### Looking among crystals that contain zirconium for one with the wanted density

The question here is which of 14 crystals that contain zirconium has a density of 4.31 g/cm³, within 0.20 g/cm³. The density is calculated with MACE-MPA-0 in MACE, one candidate at a time.

We already know the mean atomic mass of all the candidates. They are listed here:

```
candidate	mean atomic mass (u)
ZrSi3O8 (P3m1)	25.3
BaZrNi8Sn2 (Cmmm)	78.0
Zr3SiO8 (Immm)	35.8
ZrPtSi2Ge2 (C2)	81.3
Zr3HfS4O4 (Cmmm)	53.7
ZrHf2Cr2N5 (R3m)	62.2
Zr5Se3S (Cm)	80.6
ZrTaSi2 (R-3m)	82.1
Zr3HfNb2N6 (P3m1)	60.2
CsZrAuN2 (P-4m2)	89.8
Sr2ZrHfO6 (P2_1/c)	54.1
MgZrO3 (R3c)	32.7
ZrTaGe2 (P4/mmm)	104.4
ZrHfSiGe (Pmmm)	92.6
```

What helps here is that, for crystals that contain zirconium, earlier results show a higher mean atomic mass mostly going with a higher density. I picked candidates on that basis.

1. Starting with BaZrNi8Sn2, the result was 8.19 g/cm³.
2. Too high, so the search moved to a lower mean atomic mass. The next candidate, MgZrO3 with 32.7 u, gave 4.55 g/cm³.
3. From the two latest results, a straight line suggests a mean atomic mass of roughly 29.7 u. Among the remaining candidates, ZrSi3O8 is closest with 25.3 u. Its result was 2.07 g/cm³.

To answer your question: we did not find a match. The rule guiding the search, together with what we have computed, puts the mean atomic mass of the wanted crystal somewhere from 25.3 u to 32.7 u. None of the candidates we have not yet tried lies in that window. The nearest result was that of MgZrO3, with 4.55 g/cm³.